### Matching a wanted shear modulus with one of the crystals that contain aluminium

The task: among 9 crystals that contain aluminium, find one with a shear modulus of 19 GPa, within 2 GPa. Each candidate takes a SevenNet-l3i5 calculation in SevenNet, run one after another.

The table below lists the formation energy of every candidate, taken from earlier calculations.

```
candidate      structure  formation energy (eV/atom)
Ta4AlGeC2          P-6m2                     -0.5474
AlAuSb4O12          P2/m                     -1.2751
GaAlN2              P3m1                     -0.9784
Al3Ga3As2P4         Pmm2                     -0.4971
Zr3Hf3AlPb           R-3                     -0.1818
Ta3Nb3AlPt            R3                     -0.2621
AlGa2In2As5           Cm                     -0.3291
Al2Ga2InSb4As         Cm                     -0.1785
Sr2Li2AlSn        P6_3mc                     -0.3053
```

Earlier results show a rule for crystals that contain aluminium: if the formation energy is higher, the shear modulus is mostly lower. The choice follows this rule.

Candidate one is AlAuSb4O12, and its shear modulus is 32 GPa.

To come down, we choose GaAlN2, whose formation energy is higher, at -0.9784 eV/atom. Its result is 103 GPa.

GaAlN2 does not follow the rule of thumb, since its result is further from the target. So formation energy is only a rough guide, and the search continues. Since the value is too high, the next candidate has a higher formation energy: Al2Ga2InSb4As with -0.1785 eV/atom, giving 18 GPa.

This is the crystal we were looking for.